**TiTaN (Cmmm): finding the shear strain between [100] and [001] that gives a chosen mean nearest-neighbour distance**

Which shear strain between [100] and [001] brings the mean nearest-neighbour distance of TiTaN (Cmmm) to 2.0793 Å, within 0.0006 Å? Calculations with PW91, carried out in SIESTA, settle this. Runs are possible at 0, +1.8, +3.6 and +5.4 % and at no other setting.

Starting at +5.4 %, we obtain 2.0717 Å. The opening run sat at one end of the range of settings. Its value is too low. This leaves only the settings on one side. The search continues with +1.8 %, which yields 2.0827 Å.

By a linear estimate, the target lies at about +2.9 %. The closest setting we can use is +3.6 %, which gives 2.0793 Å. This value is close enough to the target of 2.0793 Å. No further run is needed.